At what biaxial strain in the (0001) plane does Ni7Si4 (P-6m2) reach a volume per atom of 11.40 Å³, within 0.04 Å³? I worked it out with PBEsol calculations in VASP. For this I'm restricted to runs at -1.5, 0, +1.5 and +3 %.

At +3 % the first calculation gives 11.64 Å³.

So far the value is too high. We know that stretching a crystal usually gives it more volume, so the next setting I tried was +1.5 %. It gave 11.39 Å³.

So +1.5 % does it, with 11.39 Å³, close enough to 11.40 Å³. It took two runs.

An interpolation between the runs puts the exact value of 11.40 Å³ at about +1.56 %.